We want the pressure at which the mean nearest-neighbour distance of Ni3Cu3Sn2 (Pm) comes to 2.532 Å, give or take 0.002 Å. Calculations with PET-MAD-S 1.6 in UPET should tell us. The settings available for runs are 0, 3, 6 and 9 GPa, and only those.

Starting point: 0 GPa, which gives 2.546 Å. So far the result is too high. We know that pressure usually brings the atoms closer together, so that points to 3 GPa as the next setting. It gives 2.532 Å. That is inside the tolerance, so the search stops here after two runs.